Using optB88-vdW in CP2K, we searched for the biaxial strain in the (001) plane giving a strain normal to the plane of 2.0 % for Li2W2O7 (P-1), to within 0.3 %. Only the settings -2, -1, +1 and +2 % were accessible to the calculations.

At +2 %, the first result was -2.2 %. The value was too low. Since a crystal that is stretched in a plane usually gets thinner across it, the next run used +1 %, which gave -1.3 %. Following a straight line through the previous two runs to about -2.7 %, we ran at the nearest setting, -2 %, and obtained 2.5 %. The results at -2 % and +1 % bracketed the target. A run at -1 %, between the two, gave 1.2 %. No setting met the tolerance. The target of 2.0 % lay between the results for -2 % and -1 %, which are neighbouring settings, but neither was close enough. The closest was -2 %, at 2.5 %, and a straight line between the two results reached the target at about -1.6 %.